Using PBEsol in VASP 6.6.1, we searched for the pressure at which FeNiBP (Pm) has a density of 6.93 g/cm³, within 0.01 g/cm³. Only 0, 2, 4, 6 and 8 GPa are available as settings for the runs.

The first run, at 0 GPa, gives 6.87 g/cm³. It is known that pressure raises the density. The result so far was too low, so the next setting was 2 GPa. This gave 6.93 g/cm³. This lies within the tolerance, which ends the search after two runs.